**Determination of the biaxial strain in the (001) plane that gives SiGe5N8 (Pm) a specified mean nearest-neighbour distance**

Calculations with SevenNet-l3i5 in SevenNet are used to find the biaxial strain in the (001) plane that brings the mean nearest-neighbour distance of SiGe5N8 (Pm) to 1.824 Å within 0.001 Å. Only the following settings can be evaluated: 0, +0.5, +1 and +1.5 %.

The first run, at 0 %, gives 1.820 Å. With the result too low, the next setting is chosen on the side indicated by physics: stretching a crystal usually moves its atoms apart. The run at +0.5 % returns 1.824 Å. This meets the tolerance, and the search is complete after two runs.